# Looking through crystals that contain thallium for the right band gap

Among 11 crystals that contain thallium, I looked for one with a band gap of 0.63 eV, within 0.08 eV, calculating one at a time with PBE in VASP. For each candidate, the formation energy is known from previous calculations:

```json
[
  {"candidate": "YZnTlC2 (P-4m2)", "formation energy (eV/atom)": 0.83},
  {"candidate": "CsTlBr2 (P-3m1)", "formation energy (eV/atom)": -1.38},
  {"candidate": "GaTlTeSe (Fmmm)", "formation energy (eV/atom)": -0.46},
  {"candidate": "AlIn2TlSb4 (P-4m2)", "formation energy (eV/atom)": -0.06},
  {"candidate": "Na3Tl2Ag3Se4 (Cm)", "formation energy (eV/atom)": -0.51},
  {"candidate": "Tl3SeS2N (Cm)", "formation energy (eV/atom)": 0.09},
  {"candidate": "LiZn2Tl (I4/mmm)", "formation energy (eV/atom)": -0.02},
  {"candidate": "GaTlTeSe (P4/mbm)", "formation energy (eV/atom)": -0.46},
  {"candidate": "Tl6BiSb5 (P-4m2)", "formation energy (eV/atom)": 0.15},
  {"candidate": "TaNbTl6Se4S4 (Cmm2)", "formation energy (eV/atom)": -0.64},
  {"candidate": "CsTlHBr (P4mm)", "formation energy (eV/atom)": -0.63}
]
```

The guide here was a trend from earlier results for crystals that contain thallium, in which a higher formation energy mostly comes with a smaller band gap.

First up was CsTlHBr, with a result of 1.82 eV. Too high, so I picked Tl3SeS2N, whose formation energy of 0.09 eV/atom is higher. Its result was 0.26 eV. A linear estimate from the last two results gives a formation energy of about -0.08 eV/atom. The nearest candidate still left was AlIn2TlSb4 (-0.06 eV/atom), which gave 0.00 eV. Contrary to the rule of thumb, AlIn2TlSb4 ended up further from the target, so other things besides the formation energy matter too. To bring the value up, I chose GaTlTeSe (P4/mbm), with a lower formation energy of -0.46 eV/atom, and it gave 0.62 eV. That puts it within the tolerance, so I stopped the search with this crystal.